Searching crystals that contain iron for a target mean nearest-neighbour distance

This section searches 11 crystals that contain iron for a mean nearest-neighbour distance of 2.5903 Å, with a tolerance of 0.0300 Å. Each candidate is calculated in turn with PBEsol using VASP. For all candidates, the mean atomic mass is already available, as listed below.

\begin{tabular}{lr}
\hline
candidate & mean atomic mass (u) \\
\hline
Fe3CoB4 (Pm) & 33.71 \\
Fe2NCl (C2) & 40.29 \\
AlFeCo2 (Heusler) & 50.17 \\
FeNi (R-3m) & 57.27 \\
Fe3CoPd2 (P3m1) & 73.22 \\
MnFe7Pt8 (Cmmm) & 125.41 \\
Fe3Ni2Rh (P3m1) & 64.64 \\
MnFeNi3Pt3 (Pmm2) & 109.01 \\
ScFeS3 (cubic perovskite) & 39.40 \\
FeAuTe2 (Cm) & 127.00 \\
TiFe2Sn (Heusler) & 69.57 \\
\hline
\end{tabular}

Within crystals that contain iron, earlier results link a higher mean atomic mass to a larger mean nearest-neighbour distance in most cases. The candidates are chosen accordingly.

The first candidate is Fe3Ni2Rh, with a mean nearest-neighbour distance of 2.4237 Å. This result is too low, so the next candidate has a higher mean atomic mass: Fe3CoPd2, with 73.22 u. It gives 2.5200 Å. The result lies below the target. The search therefore moves to MnFeNi3Pt3, whose mean atomic mass is higher at 109.01 u, and obtains 2.5738 Å. This crystal matches the target 2.5903 Å, so the search stops here after three runs.